Search for a target minimum direct gap among crystals that contain lithium

The search seeks, among 15 crystals that contain lithium, one with a minimum direct gap of 0.92 eV to within 0.09 eV, calculating each candidate in turn with PBE in CP2K.

Earlier calculations provide the formation energy for every candidate, as shown below.

| candidate | formation energy (eV/atom) |
|---|---|
| CaLiP (P-62m) | -1.063 |
| LiVS3 (R3c) | -0.764 |
| LiZr2AsO6 (P4/mmm) | -2.079 |
| NaLiSi2 (C2/c) | 0.248 |
| Li2TaVS6 (R3) | -0.897 |
| Li2NbSbO6 (R-3) | -1.965 |
| Li3GaMo2As2O14 (P-1) | -1.712 |
| KLiTa2O6 (R3) | -2.724 |
| LiTaS3 (R3c) | -0.990 |
| Cs2LiScCl6 (R-3m) | -2.156 |
| Li2AlInTe4 (I-4) | -0.764 |
| Sr2LiReO6 (Fm-3m) | -2.415 |
| LiYSO (P3m1) | -2.311 |
| Li2MgSb2O7 (I4/mmm) | -1.413 |
| Li2TaNbO6 (P4mm) | -2.602 |

Earlier results for crystals that contain lithium show that those with a higher formation energy mostly have a smaller minimum direct gap, which guides the choice of candidates. LiZr2AsO6 is taken first and gives 1.05 eV. Too high, so the search turns to a higher formation energy, choosing Li2NbSbO6 (-1.965 eV/atom), which gives 2.93 eV. The value for Li2NbSbO6 runs against the expected trend, and formation energy alone does not determine the outcome. To lower the result, NaLiSi2, with a higher formation energy of 0.248 eV/atom, is calculated next: 0.89 eV. This crystal is therefore the one sought, and the search ends.